The task is to find the pressure at which GeSnN2 (I-42d) has a volume per atom of 13.85 Å³, to within 0.07 Å³. Calculations with PBE, performed in GPAW, provide the answer. Only the settings 0, 3, 6 and 9 GPa can be used in the calculations.

At 3 GPa, the calculation yields 14.38 Å³. It is known that pressure lowers the volume per atom. With the present value too high, the search therefore continues with 6 GPa, and the result is 13.98 Å³. Since the previous step did not go far enough, the search continues at 9 GPa, with the result 13.63 Å³. Since 6 GPa and 9 GPa are neighbouring settings whose results bracket the target of 13.85 Å³, and neither result is within the tolerance, no available setting satisfies the condition. The nearest result is 13.98 Å³, obtained with 6 GPa. By linear interpolation the target corresponds to about 7.1 GPa.